For Ga2In2BiP3 (Cm), we searched for the thickness of a film with (010) faces at which the ionisation energy equals 4.892 eV to within 0.020 eV, using LDA as implemented in CP2K. The crystal structures used here had been relaxed beforehand with PBEsol. Only the settings 4.1, 6.1, 8.2 and 10.2 Å are accessible in these calculations.

Starting at 4.1 Å, we obtain 5.262 eV.

Because the first run was made at an extreme setting and its value came out too high, the search can move in one direction only. With 6.1 Å, the result is 5.011 eV.

The last step helped but was not large enough. A run further on, at 8.2 Å, gives 4.961 eV.

The value approached the target without reaching it, so the next run is further along, at 10.2 Å. This yields 4.881 eV.

The result falls within the tolerance, which completes the search after four runs.